The question is which of 11 sheets that contain sulfur has an ionisation energy of 6.68 eV, within 0.06 eV. The ionisation energy was calculated for one candidate at a time, with SCAN in VASP 6.6.1. Before these calculations, the structures were relaxed with a different method, PBE+D3(BJ).

Listed here is the band gap of each candidate, as obtained in earlier calculations.

| candidate | form | band gap (eV) |
|---|---|---|
| Sb6Te8S | 2 layers | 0.451 |
| ZrHf2S6 | 2 layers | 1.379 |
| Sb2S3 | 2 layers | 1.217 |
| MoS2 | 3 layers | 1.125 |
| Bi2Sb2Te3S3 | 2 layers | 0.531 |
| PtS2 | 4 layers | 0.628 |
| SnS2 | 4 layers | 1.534 |
| WS3 | single layer | 1.276 |
| ZrS2 | 2 layers | 1.325 |
| HfS2 | 4 layers | 1.342 |
| WMoS4 | single layer | 1.892 |

Among sheets that contain sulfur, a larger band gap has generally gone together with a higher ionisation energy in earlier results. The selection here is guided accordingly. For the first candidate, HfS2, the ionisation energy comes out as 6.60 eV. The value is too low. Moving to a larger band gap, the next candidate was ZrHf2S6, with 1.379 eV, and it gave 6.67 eV. This crystal is accordingly the one that was being looked for, and no further candidates need to be examined.